Among 10 crystals of three elements, one is wanted with an elastic constant C11 of 68 GPa, give or take 8 GPa. The elastic constant C11 comes from PET-OMat-S calculations in UPET, run for one candidate at a time. Earlier calculations already give the mean nearest-neighbour distance for every candidate, as listed here.

\begin{tabular}{lrr}
\hline
candidate & structure & mean nearest-neighbour distance (Å) \\
\hline
LaMn4Ga8 & I4/mmm & 2.6651 \\
MnAg2Sn & Heusler & 2.8962 \\
Al4Ni3Cu & P4/mmm & 2.5079 \\
Ta4WN5 & P-6m2 & 2.2193 \\
Nb6InSn & Pm-3 & 2.7325 \\
La2CdCu & P4/mmm & 3.2344 \\
Zn7Te5Se2 & R3m & 2.5926 \\
K2ReI6 & Fm-3m & 3.0396 \\
CrAuSe2 & P-3m1 & 2.6661 \\
MgHfSe3 & R-3 & 2.6632 \\
\hline
\end{tabular}

As a guide, earlier results show that crystals of three elements with a larger mean nearest-neighbour distance mostly have a lower elastic constant C11.

First up is Ta4WN5, with a result of 633 GPa.

That is too high, so the next candidate has a larger mean nearest-neighbour distance: La2CdCu, with 3.2344 Å. It gives 66 GPa.

This crystal is within the tolerance, and the search is complete.